Let's find, for Mg3CdO4 (Pm-3m), the biaxial strain in the (111) plane at which the density is 4.805 g/cm³, allowing 0.007 g/cm³ either way. The calculations are done with PBE in VASP. Our options for the calculation are -1.5, -1, -0.5 and 0 %. Any answer has to be one of these.

At 0 %, the first calculation comes out at 4.725 g/cm³. Here is the reasoning. The value is too low, and stretching a crystal usually lowers its density. Following that, we pick -1 % and get 4.793 g/cm³. We moved toward the target but fell short. Continuing in the same direction to -1.5 % gives 4.828 g/cm³. So the search ends without a hit. -1.5 % and -1 % are neighbours, and 4.805 g/cm³ falls between their results, but neither is within the tolerance. The closer one is -1 %, at 4.793 g/cm³. A straight line between the two reaches 4.805 g/cm³ at about -1.17 %.